Using UPET 0.3.1 with PET-OMat-S, a series of runs for Co3Ag3Sn2 (Pmm2) was made to locate the biaxial strain in the (100) plane that gives a mean nearest-neighbour distance of 2.6641 Å to within 0.0004 Å. At -2, -1, 0, +1 and +2 %, and at no other setting, runs could be performed.

Starting at -2 %, the calculation yields 2.6580 Å. It is known that stretching a crystal usually moves its atoms apart. With the current value too low, -1 % is chosen next and yields 2.6617 Å. A linear estimate from the last two points puts the target near -0.4 %, so the next run is at 0 %, the closest available setting. It yields 2.6641 Å. The result meets the target of 2.6641 Å within the tolerance, which ends the search.